At which share of C replaced by Si does C (diamond) reach a mean nearest-neighbour distance of 2.14 Å, within 0.04 Å? This is determined by calculations with PET-OMat-S in UPET. Calculations are available only at 0, 37.5, 62.5, 87.5 and 100 %.

Run 1: 62.5 %, result 2.00 Å. Since the result falls short of the target and one run cannot show the trend, 0 % is tried next. Result: 1.55 Å. From the last two points, a straight line predicts the target at about 82 %. Running at 87.5 %, the nearest available value, gives 2.14 Å. This value meets the target within the tolerance, and the search is finished after three runs.

Each run is given below, in the sequence in which it was carried out.

```
share replaced (%)	mean nearest-neighbour distance (Å)
62.5	2.00
0	1.55
87.5	2.14
```